Among 12 crystals of three elements, we look for one with a minimum direct gap of 2.157 eV, to within 0.060 eV. Each candidate is calculated in turn, with HSE06 in PySCF 2.15.1. The geometries come from an earlier relaxation with PBE.

Here are the candidates with their known mean atomic mass:

| candidate | structure | mean atomic mass (u) |
|---|---|---|
| AlCuS2 | I-42d | 38.66 |
| SiSnC2 | P-4m2 | 42.70 |
| Pb2SeS | R-3m | 131.36 |
| Cd2SeS | P3m1 | 83.96 |
| B2SbAs | P-4m2 | 54.58 |
| TiGeO4 | Cmmm | 30.75 |
| In2SeS | Pmn2_1 | 85.17 |
| Al4As3P | Amm2 | 45.46 |
| Ag3BrCl2 | P-6m2 | 79.07 |
| TaCu3Te4 | P-43m | 110.25 |
| Al2InAs3 | P3m1 | 65.59 |
| SiGeO4 | F-43m | 27.45 |

For crystals of three elements, earlier results suggest a simple rule: a higher mean atomic mass mostly means a smaller minimum direct gap. We follow it here.

The first candidate is Ag3BrCl2, and its minimum direct gap comes out as 1.537 eV.

The value is too low. Going to a lower mean atomic mass, the next candidate is Al2InAs3 at 65.59 u, giving 1.344 eV.

The rule of thumb fails for Al2InAs3, whose result moves away from the target. The mean atomic mass is not everything, so the search goes on. Since the result is below the target, we pick SiSnC2, with a lower mean atomic mass of 42.70 u. Result: 2.730 eV.

By a linear estimate, the target should sit at a mean atomic mass near 52.16 u. So we try B2SbAs, whose mean atomic mass of 54.58 u is closest, and obtain 1.591 eV.

Going by a straight line through the last two points, a mean atomic mass of about 48.68 u should hit the target. The nearest candidate left is Al4As3P (45.46 u), giving 2.154 eV.

This crystal meets the target, and we stop after five runs.